The task is to find the pressure at which the lattice parameter c of Al4Te2SeS (P3m1) reaches 16.0006 Å, within 0.0700 Å. r2SCAN+D4 calculations in the unnamed code provide the answer. The setup permits calculations at 0, 2, 4 and 8 GPa and at no other settings.

At 0 GPa, the first run yields 16.8539 Å.

The current result is too high, and pressure usually shortens the lattice parameters. The search therefore tries 2 GPa next and obtains 16.1715 Å.

We need to go further in the same direction and run 4 GPa, which returns 15.8223 Å.

No setting meets the tolerance. The target of 16.0006 Å lies between the results for the neighbouring settings 2 GPa and 4 GPa, but neither result comes close enough. The nearer one is 2 GPa, with 16.1715 Å, and a straight line between the two results reaches the target at about 3.0 GPa.